Using the share of Sb replaced by Bi to bring the Young's modulus of ScSb (rock salt) to a chosen value

What we set out to find was the share of Sb replaced by Bi that brought the Young's modulus of ScSb (rock salt) to 91.24 GPa within 0.70 GPa, using PBEsol calculations in VASP 6.6.1. Only the settings 0, 25, 50, 75 and 100 % are admissible for the calculations.

We started at 75 % and got 85.18 GPa. The value was below the target, but a single point did not show the direction, so we tried 100 % next and got 82.82 GPa. A straight line through the last two runs reached the target at about 11 %. The nearest setting available was 0 %, and it gave 96.19 GPa. With the target caught between the runs at 0 % and 75 %, the next step was 50 %, between them. The result was 88.06 GPa. The linear estimate from the last two runs put the target at about 30 %, so we went to 25 %, the nearest available setting. That gave 91.06 GPa. That was within the tolerance, so we stopped there.